## Finding a wanted minimum direct gap among crystals that contain silicon

Among 13 crystals that contain silicon, I searched for one with a minimum direct gap of 3.420 eV, within 0.200 eV. The calculations used LDA in the unnamed code, one candidate per run.

Each candidate's mean nearest-neighbour distance is known from earlier calculations, as follows:

| candidate | mean nearest-neighbour distance (Å) |
|---|---|
| Si3Ge (P2/m) | 2.345 |
| Si3Ge2 (C2/m) | 2.353 |
| Si2N2O (Cmc2_1) | 1.657 |
| HfSi5N8 (I-4) | 1.746 |
| RuSi (zinc blende) | 2.260 |
| SiGe3 (P3m1) | 2.395 |
| Si3SnC4 (P-43m) | 1.925 |
| ScNbSiGeO8 (I-4m2) | 1.736 |
| SiGeO4 (P-6m2) | 1.624 |
| SiSn3C4 (P-43m) | 2.003 |
| Sc2ZnSiO6 (I4/m) | 1.835 |
| SiSe2 (I-42d) | 2.277 |
| Si3Ge3N8 (Imm2) | 1.842 |

For crystals that contain silicon, earlier results link the two properties in opposite directions. Those with a larger mean nearest-neighbour distance mostly have a smaller minimum direct gap. I picked candidates on that basis. The search began with Sc2ZnSiO6. That gives 2.213 eV. The value is too low. Next came SiGeO4, with a smaller mean nearest-neighbour distance of 1.624 Å. That gives 4.311 eV. A straight line through the last two results puts the target at a mean nearest-neighbour distance of about 1.714 Å. ScNbSiGeO8 comes nearest among those left, at 1.736 Å. It gives 3.522 eV. That settles it, after three runs in total.